Selection of a crystal with a chosen minimum direct gap from crystals that contain gallium

The goal is a crystal with a minimum direct gap of 4.9 eV, within 0.2 eV, from among 13 crystals that contain gallium. Each candidate is computed separately using optB88-vdW in VASP. All structures had been relaxed with PBEsol before these calculations.

The table gives the known mean atomic mass for every candidate.

```
candidate           mean atomic mass (u)
GaAlAs2 (R3m)                      61.64
Sc3GaN4 (R-3m)                     32.58
Al3GaS6 (R-3)                      34.30
ScGa2InO6 (R3)                     39.52
Ga2SiGeO7 (Cm)                     32.01
Ga2Tl2Te3Se (Fmm2)                126.25
Sc2AlGaO6 (P-6m2)                  28.26
GaAgO2 (P6_3/mmc)                  52.40
GaIn3O6 (R3)                       51.02
Al3GaO6 (R3)                       24.67
VGaS4 (Cmcm)                       41.48
GaInO3 (C2/m)                      46.51
Al3GaO6 (R-3)                      24.67
```

Previous results for crystals that contain gallium relate the two properties. Those with a higher mean atomic mass mostly have a smaller minimum direct gap, and this directs the choice.

The first candidate is GaInO3. Its minimum direct gap comes out as 1.5 eV. The result falls short of the target. The next candidate should have a lower mean atomic mass, and Al3GaO6 (R3), at 24.67 u, is chosen. It yields 5.0 eV. The target was 4.9 eV. This crystal meets it within the tolerance, so the search stops here.